Finding a crystal with a given density among crystals with the Heusler structure

We have 11 crystals with the Heusler structure. We want one with a density of 8.8 g/cm³, give or take 0.3 g/cm³. Each candidate is calculated separately with rSCAN in GPAW.

The table below lists the mean atomic mass of every candidate. These values are already known.

```
candidate  mean atomic mass (u)
LiPd2Ge                    73.1
TiNbRu2                    85.7
KNa2Sb                     51.7
NiRh2Sn                    95.8
LiGa2Rh                    62.3
YInCu2                     82.7
HfInCu2                   105.1
TaW2Mo                    161.1
TiTaW2                    149.1
NbMnRu2                    87.5
NbAlRu2                    80.5
```

Earlier work on crystals with the Heusler structure gives us a hint. If the mean atomic mass is higher, the density is mostly higher as well. We follow this hint when choosing.

Our first choice is LiGa2Rh. For it we obtain 7.6 g/cm³.

This falls short of the target. Next we look for a higher mean atomic mass. We take NbAlRu2, whose mean atomic mass is 80.5 u. It yields 9.2 g/cm³.

By a straight line through the last two points, the target lies near 76.0 u in mean atomic mass. LiPd2Ge (73.1 u) is nearest and gives 8.9 g/cm³.

So this crystal matches the target of 8.8 g/cm³. We can stop the search now.